### Crystals of three elements: which one has the wanted volume per atom

We look for a volume per atom of 14.16 Å³, within 0.80 Å³, among 12 crystals of three elements. One crystal is calculated at a time. The method is PBE, and the program is VASP.

The mean atomic mass is already known for each candidate. It is listed below.

| candidate | structure | mean atomic mass (u) |
|---|---|---|
| HfTi2Ge3 | P4/mmm | 82.0 |
| BaY3Si | R-3m | 86.4 |
| Nd3Si2I | R3m | 102.6 |
| K2In2Ag3 | P-6m2 | 90.2 |
| Mg2Zn3O | P-3m1 | 43.5 |
| ZrHfSe4 | I-42m | 97.6 |
| CdHg3Se4 | Amm2 | 128.8 |
| Mg2ZnO3 | Immm | 27.0 |
| AlIn2Sb3 | I-4m2 | 103.7 |
| Zn4Se3S | P-4m2 | 66.3 |
| SbAsF2 | P-4m2 | 58.7 |
| ZrHg3Sn | Pm-3m | 162.3 |

Candidates are chosen with one trend in mind. In earlier results for crystals of three elements, those with a higher mean atomic mass mostly show a larger volume per atom. The first candidate is ZrHfSe4. Its volume per atom comes out as 33.07 Å³. The result is above the target. The next candidate should have a lower mean atomic mass. That is Mg2Zn3O, at 43.5 u, which gives 14.71 Å³. This crystal meets the target. No further candidates were checked.